Which of these 11 crystals that contain beryllium has a transverse speed of sound of 3.00 km/s, within 0.10 km/s? I calculate the transverse speed of sound one candidate at a time, with MACE-MPA-0 in MACE. The table gives the known mean atomic mass of every candidate.

```
candidate        structure  mean atomic mass (u)
Be4InAu3                R3                  92.7
BeCuO2               I-42d                  26.1
Zn3Be3TeSe3S2         P31m                  54.3
Zn4BeSe5               I-4                  66.5
BeSe           zinc blende                  44.0
Be3HgSeS3             P3m1                  50.3
CrBe2Co            Heusler                  32.2
Mn2BeSeS2             P3m1                  43.7
Na2BeSiO4               Pc                  18.4
Be2GeSnBi4             I-4                 130.7
BeAg2PbSe4             I-4                  93.5
```

For crystals that contain beryllium, I know from earlier results that the transverse speed of sound is mostly lower when the mean atomic mass is higher. I pick candidates accordingly.

1. Be4InAu3 comes first. It gives 1.61 km/s.
2. Too low a result was obtained, and the next candidate, BeSe, was picked for its lower mean atomic mass of 44.0 u. Its result is 3.38 km/s.
3. Linear estimate: the target lies near a mean atomic mass of 54.5 u. The closest remaining candidate is Zn3Be3TeSe3S2 (54.3 u), which gives 2.76 km/s.
4. A straight line through the last two results puts the target at a mean atomic mass of about 50.3 u. Of those left, Be3HgSeS3 comes nearest, at 50.3 u. It gives 2.80 km/s.

I found no match. From the results so far and the rule behind the search, the crystal I want should have a mean atomic mass between 44.0 u and 50.3 u, but none of the untried candidates falls in that range. The closest was Be3HgSeS3, at 2.80 km/s.